Calculations with r2SCAN in GPAW 26.7.0 were used to locate the strain along [0001] under uniaxial stress at which the mean nearest-neighbour distance of GaIn2As2P (P3m1) came to 2.5305 Å, within 0.0010 Å. Only the settings 0, +1, +2 and +3 % were available for the calculations.

At +3 %, the initial run resulted in 2.5383 Å. It is known that stretching a crystal usually moves its atoms apart. As the current value was too high, +2 % was tried next and yielded 2.5301 Å. The target of 2.5305 Å was thus met within the tolerance, and no further runs were made.